Goal: find the biaxial strain in the (111) plane at which the maximum zone-centre phonon frequency without LO shift of CaO (rock salt) equals 290.31 cm⁻¹ to within 2.00 cm⁻¹. Method: r2SCAN+D3(BJ)-ATM calculations in the unnamed code. Only the following settings can be used in a run: -1.6, -0.8, 0, +0.8 and +1.6 %.

We start at +0.8 %. The result is 282.84 cm⁻¹. This is too low. One run does not show which direction to go, so a second run is made at -0.8 %. It gives 299.77 cm⁻¹. A straight line through the last two runs reaches the target at about +0.09 %. The nearest available setting is 0 %, and it gives 290.73 cm⁻¹. The value is close enough to the target of 290.31 cm⁻¹, so no further run is needed.